This section determines the share of Ga replaced by In that gives Ga4SbAs2P (Pm) a longitudinal speed of sound of 4.154 km/s, within 0.020 km/s, from MACE-MPA-0 calculations in MACE. The available settings are limited to 25, 50, 75 and 100 %.

Our starting point is 100 %, with a result of 3.823 km/s. Since the first run starts from the edge of the range and gives too low a value, the search can only move one way. The run with 50 % follows and gives 4.109 km/s. Since the previous step falls short, we proceed in the same direction to 25 %, which yields 4.163 km/s. This value is within the tolerance, which ends the search. By interpolation, the value would equal 4.154 km/s at approximately 29.2 %.